Tuning the density of CrWN2 (Pmm2) by biaxial strain in the (001) plane

This run series determines the biaxial strain in the (001) plane at which the density of CrWN2 (Pmm2) reaches 12.02 g/cm³, within 0.03 g/cm³. Each run is an r2SCAN calculation in VASP 6.6.1. Only the settings -1.6, -0.8, 0, +0.8 and +1.6 % are available for runs.

The starting setting is +0.8 %. The calculated value there is 11.74 g/cm³. The value so far is too low. Since stretching a crystal usually lowers its density, the next setting is taken from the side this points to. That setting is 0 %. It gives 11.87 g/cm³. The last two results define a straight line. This line meets the target at about -0.92 %. The next run uses the nearest setting, -0.8 %, and gives 12.00 g/cm³. This value, 12.00 g/cm³ at -0.8 %, lies within the tolerance. The search is complete after three runs.